I used LDA in FLEUR to find which of 8 crystals of the WC type that contain tungsten reaches a density of states near the Fermi level of 0.8 states/eV per atom. The tolerance was 0.1 states/eV per atom, and each run covered one candidate. I took structures that had already been relaxed with PBEsol. Each candidate's mean atomic mass is already available. I list them below.

```
candidate  mean atomic mass (u)
RhW                         143
WP                          107
WN                           99
CoW                         121
WSi                         106
WGe                         128
WC                           98
RuW                         142
```

The choice was guided by earlier results for crystals of the WC type that contain tungsten. In those, a higher mean atomic mass mostly came with a higher density of states near the Fermi level.

1. I started with WC, which gives 0.1 states/eV per atom.
2. The result is below the target. I moved to a crystal with a higher mean atomic mass, RuW with 142 u. It comes out at 0.8 states/eV per atom.

So this is the crystal that meets 0.8 states/eV per atom.